## Screening sheets that contain tellurium by ionisation energy

One of 8 sheets that contain tellurium is to be found whose ionisation energy is 5.430 eV, to within 0.030 eV. vdW-DF-cx calculations in SIESTA treat one candidate at a time. Known band gaps of the candidates, from earlier calculations:

| candidate | form | band gap (eV) |
|---|---|---|
| MoTeSe | 2 layers | 0.67 |
| MnBi2Te4 | single layer | 0.84 |
| InTe | single layer | 1.66 |
| Bi2TeSe2 | parallel, Se over Te | 0.75 |
| GaTe | single layer | 1.58 |
| MoTe2 | 2 layers | 0.96 |
| GeBi2Te4 | 2 layers | 0.68 |
| GeSnSb4Te8 | single layer | 0.63 |

Earlier results for sheets that contain tellurium show that those with a larger band gap mostly have a higher ionisation energy. This guides the choice.

The first candidate is GaTe. Its ionisation energy comes out as 5.248 eV. The result is below the target. A larger band gap is needed, so InTe (1.66 eV) comes next and gives 5.423 eV. This matches the target of 5.430 eV, so this crystal is the one sought. The search ends after two runs.